# The bulk modulus of crystals that contain niobium: locating a match

The task: find, among 10 crystals that contain niobium, a crystal whose bulk modulus equals 124 GPa to within 6 GPa. PET-MAD-S 1.6 calculations in UPET handle one candidate at a time. Earlier calculations give the formation energy of each candidate, as the following table lists.

\begin{tabular}{lrr}
\hline
candidate & structure & formation energy (eV/atom) \\
\hline
NbWC & P4/nmm & -0.428 \\
Ta3NbGe2Se2 & C2 & -0.444 \\
TaNb3Bi4 & Pmm2 & 0.269 \\
TiNb4C2N3 & R3m & -1.106 \\
Ti2NbMoN4 & Cmmm & -1.329 \\
Nb2Mo3 & C2/m & -0.045 \\
Ti2NbVN4 & C2/m & -1.585 \\
TaNbW6Si6Ge2 & Fmm2 & 0.102 \\
Nb3WC4 & Pm-3m & -0.453 \\
Zr2Ta3NbSn2 & Pm & -0.183 \\
\hline
\end{tabular}

We let earlier results guide the choice: for crystals that contain niobium, the bulk modulus is mostly lower where the formation energy is higher. A first calculation for Nb2Mo3 yields 155 GPa. Too high, so we turn to a higher formation energy and pick TaNb3Bi4 (0.269 eV/atom). The result is 122 GPa. This meets the target 124 GPa, so this crystal is the one we look for. The search ends after two runs.